Screening of crystals of space group I-4m2 that contain arsenic for a target band gap

Among 8 crystals of space group I-4m2 that contain arsenic, a crystal with a band gap of 0.4 eV within 0.1 eV is sought. The candidates are calculated one after another with r2SCAN+rVV10 in VASP 6.6.1. The calculations were carried out on structures that had already been relaxed with PBEsol. Known values of the mean atomic mass for the candidates are collected in the following table.

```
candidate   mean atomic mass (u)
Ga5SbAs2P2                  68.2
Al5As3P2                    42.2
Al5SbAs2P2                  46.8
AlGa4As4P                   63.7
B3AsN2                      22.6
Al5SbAs4                    55.6
In5SbAs2P2                  90.8
Ga3Sb2As                    87.9
```

Among crystals of space group I-4m2 that contain arsenic, a higher mean atomic mass has been found in earlier results to go mostly with a smaller band gap, and the selection was guided accordingly. Calculation of AlGa4As4P as the first candidate yields 1.4 eV. To lower the result, a crystal with a higher mean atomic mass is selected: In5SbAs2P2 (90.8 u). Its calculation yields 0.2 eV. The last two results, joined by a straight line, indicate a mean atomic mass of approximately 86.3 u. The candidate closest to this, Ga3Sb2As (87.9 u), gives 0.3 eV. This crystal is therefore the one that was sought, and the search was concluded after three runs.